Tuning the minimum direct gap of Cd3Br4F2 (I4/mmm) by changing the biaxial strain in the (001) plane

For Cd3Br4F2 (I4/mmm), we looked for the biaxial strain in the (001) plane at which the minimum direct gap was 1.625 eV, give or take 0.007 eV. We ran rev-vdW-DF2 in VASP at one setting after another. We did not relax the structures in this step. They had already been relaxed with PBEsol. We could only run calculations at 0, +0.8, +1.6 and +2.4 %, so we limited the search to these settings.

At 0 %, the first calculation gave 1.775 eV. We had started at one end of the range, and the result there was already too high. Because no setting lay further out on that side, the search could only continue in the other direction. The next run used +1.6 % and returned 1.677 eV. We drew a straight line through the last two results. It crossed the target at about +2.45 %, so we ran the nearest available setting, +2.4 %, and got 1.628 eV. This was within the tolerance, so the search stopped here.

The table below lists all the runs described above, in the order in which they were made.

| strain (%) | minimum direct gap (eV) |
|---|---|
| 0 | 1.775 |
| 1.6 | 1.677 |
| 2.4 | 1.628 |